Problem: which of 13 crystals that contain palladium has a longitudinal speed of sound of 5.31 km/s, within 0.04 km/s? The longitudinal speed of sound is calculated for one candidate at a time with SevenNet-0 in SevenNet.

The mean nearest-neighbour distance of each candidate is known from earlier calculations and is listed in the table below.

| candidate | structure | mean nearest-neighbour distance (Å) |
|---|---|---|
| Co3NiPd4 | R-3m | 2.65 |
| NiAuPd4Sn2 | Pmmm | 2.80 |
| YbPd3Pt2 | Cmmm | 2.74 |
| CoPd3Si8 | Pm-3m | 2.36 |
| NiCuPdSb | Pmmm | 2.67 |
| MnPd | P4/mmm | 2.71 |
| MnCo9PdPt | P3m1 | 2.51 |
| Fe2Ni2PdPt3 | Cmmm | 2.63 |
| ScPd3 | Cu3Au type | 2.84 |
| NiAgPd4Sn2 | Pmmm | 2.80 |
| Ni2PdIrGe4 | Pm | 2.41 |
| FePd | NiAs type | 2.66 |
| Fe2CoNi3Pd2 | C2/m | 2.54 |

Earlier results for crystals that contain palladium show that those with a larger mean nearest-neighbour distance mostly have a lower longitudinal speed of sound. This guides the choice of the next candidate.

We begin with Co3NiPd4 and obtain 4.86 km/s.

Too low, then. Next is Fe2CoNi3Pd2, whose mean nearest-neighbour distance of 2.54 Å is smaller, and it yields 4.44 km/s.

Here the rule of thumb fails: Fe2CoNi3Pd2 lies further from the target, so more than mean nearest-neighbour distance matters. The search proceeds. To bring the value up, the next candidate has a smaller mean nearest-neighbour distance: CoPd3Si8 (2.36 Å). It returns 5.34 km/s.

Here we have found the crystal in question, and no further run is needed.